### Finding the share of Mo replaced by Nb that gives MoN (NiAs type) a chosen volume per atom

Our target is a volume per atom of 10.438 Å³ for MoN (NiAs type), within 0.040 Å³. We vary the share of Mo replaced by Nb and calculate each setting with PET-MAD-S 1.6 in UPET. Here the calculation accepts only a few settings, namely 0, 33.3, 50, 83.3 and 100 %.

We begin at 0 %, which gives 10.000 Å³. Our first choice is the setting at one end of the range, and the result is too low. Only one side is left to search. We continue with 33.3 %, which gives 10.289 Å³.

The last two runs, joined by a straight line, put the target at about 50 %. We take 50 % as the nearest setting and find 10.422 Å³. That value lies close enough to the target, 10.438 Å³, and we stop after three runs.